This section describes how I searched for the pressure at which the volume per atom of B (R-3m) equals 6.92 Å³ within 0.02 Å³, with calculations at the PBEsol level in the unnamed code. Only 0, 1.5, 3, 5, 7.5 and 10 GPa can be used as settings.

Starting at 0 GPa, I obtain 7.15 Å³. The value so far is too high. Since pressure lowers the volume per atom, I moved to 3 GPa, which gave 7.05 Å³.

Drawing a straight line through the two most recent results puts the target at roughly 6.9 GPa. The nearest setting I can use is 7.5 GPa. It gives 6.92 Å³. That is close enough to the target of 6.92 Å³, and no further runs were needed.